**The Debye temperature of crystals of three elements and selection of a candidate with the target value**

The aim was to find which of 14 crystals of three elements has a Debye temperature of 284.66 K to within 20.00 K. Candidates were calculated one after another with CP2K at the LDA level.

The mean nearest-neighbour distance of each candidate, as known from earlier calculations, is listed in the following table.

```
candidate,mean nearest-neighbour distance (Å)
GaIn2Sb3 (P3m1),2.7109
Sn2TeS (R-3m),2.9348
Cd2TeSe (Pmn2_1),2.6585
AlGa4As5 (I-4),2.4347
InCuSe2 (I-42d),2.4344
GaInP2 (P3m1),2.4040
MgGeN2 (P3m1),1.8536
Cd4Te3Se (Amm2),2.7066
MoGeO4 (Cmmm),1.8802
Al3P2N (P3m1),2.1124
Ti3CdC (Pm-3m),2.2504
CdZnS2 (P3m1),2.3536
GeSnS2 (P4/mmm),2.7539
Al4As3P (P-43m),2.3959
```

Among crystals of three elements, a larger mean nearest-neighbour distance has been found in earlier results to go mostly with a lower Debye temperature, and the selection was guided accordingly. The first candidate was InCuSe2, for which a Debye temperature of 236.58 K was obtained. The result lay below the target. Accordingly, a candidate with a smaller mean nearest-neighbour distance was selected, namely CdZnS2 (2.3536 Å), which gave 276.73 K. Since this result lies within the tolerance, the search was concluded with this crystal.